We ask at which pressure the volume per atom of Ca2GeO4 (I4/mmm) reaches 10.90 Å³, within 0.04 Å³. We answer this with rigid-ion Morse calculations in LAMMPS. Calculations are available only at 0, 5, 10 and 15 GPa.

The initial setting is 0 GPa. It yields 11.73 Å³. The current result is too high. It is known that pressure lowers the volume per atom. This points to 10 GPa, which yields 11.12 Å³. A linear estimate from the last two runs points to about 13.6 GPa. We run the closest available setting, 15 GPa. This yields 10.88 Å³. This agrees with the target within the tolerance, and the search ends.

A complete list of runs, in order of execution, follows.

| pressure (GPa) | volume per atom (Å³) |
|---|---|
| 0 | 11.73 |
| 10 | 11.12 |
| 15 | 10.88 |